Finding the right biaxial strain in the (001) plane for a chosen density in Si7C (Amm2)

At which biaxial strain in the (001) plane does the density of Si7C (Amm2) reach 2.515 g/cm³, within 0.006 g/cm³? Calculations with r2SCAN in GPAW can answer this. Runs were possible at a fixed set of settings only. These were -3.6, -2.4, -1.2 and 0 %.

The first run is at 0 %. It gives 2.474 g/cm³. The search tries -2.4 % next and gets 2.554 g/cm³. The reason for this choice is simple. The value was too low, and stretching a crystal usually lowers its density. Draw a straight line through the last two points. It reaches the target near -1.2 %. At -1.2 %, the nearest option, the result is 2.513 g/cm³. The target is reached, and the search ends after three runs.